# Point defects in crystals that contain aluminium screened for a given maximum gap near the Fermi level

Among 9 point defects in crystals that contain aluminium, we looked for a crystal with a maximum gap near the Fermi level of 4.9 eV, within 0.1 eV. Each candidate was calculated separately with rSCAN in GPAW 26.7.0.

The table below gives the distance to the site's neighbours for each candidate, taken from calculations made earlier.

```
candidate   crystal structure                                           defect  mean distance to neighbours (Å)
Al2GaBAs4                  Pm                       Ge-doped, cell of 32 atoms                             2.55
YAlAsP                   Pmm2                                           25% Si                             2.37
AlF3                ReO3 type                       Ti-doped, cell of 32 atoms                             1.95
Al2Ga4AsP5                 Cm                                           25% Sn                             2.58
AlSb                    I-4m2  25% Sn, −1.5% biaxial strain in the (001) plane                             2.88
AlGa2InAs4                 Pm                                           25% Se                             2.63
AlGa2As3                   Pm                       Te-doped, cell of 24 atoms                             2.69
AlGa2AsP2                P3m1                       Si-doped, cell of 24 atoms                             2.33
Al2SbAs                  P3m1                                         16.7% Zn                             2.50
```

The choice of the next candidate followed earlier results for point defects in crystals that contain aluminium, in which a larger distance to the site's neighbours was mostly accompanied by a smaller maximum gap near the Fermi level. Al2SbAs with 16.7% Zn was taken first, and its maximum gap near the Fermi level came out at 0.5 eV. Since the value was too low, the next candidate had a smaller distance to the site's neighbours. This was Ti-doped AlF3, with a distance to the site's neighbours of 1.95 Å, and it gave 5.0 eV. That result matched 4.9 eV within the tolerance, so the search stopped after two runs.